### Biaxial strain in its plane as a control parameter for the film height of LaLuTe6 (single layer)

This section determines the biaxial strain in its plane at which the film height of LaLuTe6 (single layer) equals 9.38 Å to within 0.01 Å, using PET-MAD-S 1.6 calculations in UPET. The available runs are restricted to -1.5, -0.75, 0, +0.75 and +1.5 %, and no intermediate settings can be computed.

At 0 %, the first calculation yields 9.33 Å. This is too low, and a single run does not show in which direction to move. A second run is therefore made at −1.5 %, giving 9.42 Å. A straight line through the last two runs reaches the target at about −0.83 %. The nearest available setting, −0.75 %, gives 9.38 Å. The result is within the tolerance, so the search is complete after three runs.